Matching a wanted elastic constant C44 among crystals that contain oxygen

We search 9 crystals that contain oxygen for an elastic constant C44 of 28.4 GPa, allowing a deviation of 3.0 GPa. The calculations, one candidate at a time, use PBE+D3(BJ) in SIESTA.

Earlier calculations already give the volume per atom for each candidate, as listed in the following table.

```
candidate,structure,volume per atom (Å³)
AlGaIn2O6,P-6m2,11.5
MgO,rock salt,9.5
Ba2NaClO6,Fm-3m,13.2
Zn3CdO4,P-43m,12.9
Sr2InSbO6,P4/mmm,14.2
InAgO2,R-3m,15.2
CaZn3O4,P-43m,13.2
Ba2InSbO6,P4/mmm,15.0
InCuO2,R-3m,14.2
```

For crystals that contain oxygen, earlier results suggest that a larger volume per atom mostly goes with a lower elastic constant C44. This trend helps us decide which candidate to try next.

We start with Zn3CdO4, whose elastic constant C44 comes out as 49.5 GPa. Too high. A crystal with a larger volume per atom should bring us closer, so we try Sr2InSbO6 with 14.2 Å³, which gives 27.6 GPa. With this result the search is over, because this crystal is the one being sought.